## Progress report: biaxial strain in the (110) plane and the density of YTaGa3Ag3 (P-4m2)

For YTaGa3Ag3 (P-4m2), I want to know at which biaxial strain in the (110) plane the density equals 9.17 g/cm³ to within 0.01 g/cm³. I run GPAW with PBEsol at a series of settings to find out. For this question I am limited to the settings 0, +0.5, +1 and +1.5 %, and I cannot place runs between them.

My first calculation was at 0 %. The result is 9.32 g/cm³. The value so far was too high. Since stretching a crystal usually lowers its density, I moved to +0.5 %, on the side this points to, and obtained 9.27 g/cm³.

Fitting a line to the last two runs puts the target at about +1.50 %, so I went to +1.5 % as the nearest setting. It gives 9.17 g/cm³. This result lies within the tolerance, and I ended the search at this point.